# Selecting from crystals of space group Pmmm that contain silicon by lattice parameter a

Among 11 crystals of space group Pmmm that contain silicon, one with a lattice parameter a of 3.7309 Å (tolerance 0.0070 Å) is sought. Each candidate is calculated separately, r2SCAN in GPAW.

Each candidate's mean atomic mass is known in advance, as follows:

| candidate | mean atomic mass (u) |
|---|---|
| HfTi3Si4 | 54 |
| Ti3TaSi4 | 55 |
| Ti3TaSi2Ge2 | 66 |
| HfTi2NbSi4 | 60 |
| Ti3NbSi4 | 44 |
| Hf2TiTaSi4 | 87 |
| Si3GeO8 | 24 |
| ZrWSi2 | 83 |
| Ti2SiGe | 49 |
| Ta2SiGe | 116 |
| Ti3VSi4 | 38 |

The choice of candidates follows a trend seen earlier for crystals of space group Pmmm that contain silicon. Those with a higher mean atomic mass mostly have a larger lattice parameter a.

First candidate: HfTi2NbSi4, lattice parameter a 3.6542 Å.

Too low. Ti3TaSi2Ge2, whose mean atomic mass is 66 u, is higher in mean atomic mass and gives 3.6369 Å.

Ti3TaSi2Ge2 went the wrong way despite its mean atomic mass, so the mean atomic mass alone does not decide. Continuing. To bring the value up, ZrWSi2 is chosen for its higher mean atomic mass (83 u). Result: 3.5371 Å.

ZrWSi2 does not follow the trend in mean atomic mass and moves away from the target. Proceeding with the remaining candidates. To bring the value up, Hf2TiTaSi4 is chosen for its higher mean atomic mass (87 u). Result: 3.7311 Å.

The result is close enough to 3.7309 Å, and the search ends with this crystal.